Searching crystals of three elements for a target minimum direct gap

Among 11 crystals of three elements, we look for one with a minimum direct gap of 0.930 eV within 0.200 eV. PBEsol+D3(BJ) calculations in SIESTA 5.4.2 handle one candidate after the other. We take the crystal structures from relaxations carried out with PBEsol. The mean atomic mass is available in advance for every candidate and appears in the table below.

| candidate | structure | mean atomic mass (u) |
|---|---|---|
| GaIn2P3 | I-4m2 | 65.38 |
| ZnSiN2 | R-3m | 30.37 |
| Cd2SeS | Pmc2_1 | 83.96 |
| NaInTe2 | I4/mcm | 98.25 |
| Li3Ag2F5 | Immm | 33.16 |
| ZnGa2O4 | spinel | 38.40 |
| SiCO4 | P2 | 17.35 |
| MgAl2C2 | P-3m1 | 20.46 |
| Ag2GeS3 | Cmc2_1 | 64.09 |
| MgZn5O6 | R3 | 37.27 |
| Si2N2O | Cmc2_1 | 20.04 |

This trend holds for crystals of three elements in earlier results: as the mean atomic mass gets higher, the minimum direct gap mostly gets smaller. It guides which candidate comes next. The search begins with SiCO4, which gives 6.526 eV. Since the value is too high, we move to a higher mean atomic mass and calculate NaInTe2 (98.25 u), which yields 0.677 eV. That is too low, so the next candidate has a lower mean atomic mass: Cd2SeS, at 83.96 u. It gives 0.936 eV. With this result inside the tolerance, the search is complete.